The runs below search for the biaxial strain in the (001) plane that gives CrB (Cmcm) a volume per atom of 8.308 Å³, allowing 0.020 Å³ either way. They were done with PBEsol in VASP. Calculations exist at -1.6, -0.8, 0, +0.8 and +1.6 %. Settings in between were not run.

The search starts at 0 %, where the result is 8.134 Å³. At this point the value is too low. The search continues on the side given by the fact that stretching a crystal usually gives it more volume, which leads to +1.6 % and a result of 8.322 Å³.

This is within the tolerance, and the search ends after two runs. If one interpolates between the runs, a value of exactly 8.308 Å³ corresponds to about +1.481 %.